The question addressed here is at which pressure the maximum zone-centre phonon frequency without LO shift of Ga3In2P5 (R3m) comes to 396 cm⁻¹, allowing a deviation of 2 cm⁻¹. Calculations with PBEsol, run in the unnamed plane-wave code, are used to answer it. Runs can be carried out at 0, 2, 4 and 6 GPa and at no other settings.

At 0 GPa, the starting point, the calculation yields 373 cm⁻¹.

The search began at one end of the settings, where the result turned out too low. Only one direction was left open after that, and the following run, at 2 GPa, gave 384 cm⁻¹.

From a straight line through the previous two points, the target should lie at about 4.2 GPa. The run at 4 GPa, the closest setting available, returns 395 cm⁻¹.

With this the search was complete, since the result is within the tolerance.